At which biaxial strain in the (0001) plane does the effective hole mass of W2TeSe3 (P3m1) reach 0.956 mₑ, within 0.007 mₑ? r2SCAN calculations in VASP answer this. The geometries were relaxed with rev-vdW-DF2 prior to these calculations. The entries for this crystal cover -0.5, 0, +0.5 and +1 % and no other settings.

At 0 %, the starting point, the result is 0.988 mₑ.

The value is above the target. With one point the direction is unknown, so the next run is at +0.5 %, giving 0.952 mₑ.

The result meets the target of 0.956 mₑ within the tolerance. The search is complete.